For a set of 9 crystals of space group C2/m, a candidate with a density of 6.44 g/cm³, within 0.20 g/cm³, was sought. The calculations were performed with the unnamed code and r2SCAN, one candidate at a time.

The candidates are listed below together with their known mean atomic mass.

```
candidate  mean atomic mass (u)
ZrTi2VN4                     37
MgSiO3                       20
GaAlSb2                      85
Si7C                         26
Zn2CdC3N6                    30
Zr2Cr2ReW                   109
Co3PdSi8                     42
CdPb5S6                     112
MgZnO2                       30
```

Candidates were selected with the help of earlier results for crystals of space group C2/m, which show that a higher mean atomic mass mostly coincides with a higher density.

1. For Zr2Cr2ReW, the first candidate, the density was calculated as 11.02 g/cm³.
2. The result lay above the target. Accordingly, a candidate with a lower mean atomic mass was selected, namely Co3PdSi8 (42 u), which gave 5.32 g/cm³.
3. This result is too low, so a crystal with a higher mean atomic mass was chosen next: GaAlSb2, whose mean atomic mass is 85 u. It gave 6.07 g/cm³.

The search did not yield the wanted crystal. According to the rule followed and the results collected, its mean atomic mass should lie between 85 u and 109 u. No candidate that remains untried has a mean atomic mass in this interval. The closest result was obtained for GaAlSb2, for which 6.07 g/cm³ was computed.